**TaVO5 (Pmn2_1): setting minimum direct gap by biaxial strain in the (010) plane**

Target for TaVO5 (Pmn2_1): minimum direct gap of 1.81 eV, tolerance 0.01 eV. The setting varied is biaxial strain in the (010) plane. Calculations use PBE in the unnamed plane-wave code. We can compute at -0.8, 0, +0.8 and +1.6 %, and at no setting in between.

Run 1: 0 %, result 1.87 eV. Above target. One run does not show which way to go, so +1.6 % is tried next: 1.77 eV. Drawing a line through the last two results gives about +0.96 %. At +0.8 % the result is 1.81 eV. This result is close enough to 1.81 eV, and the search ends.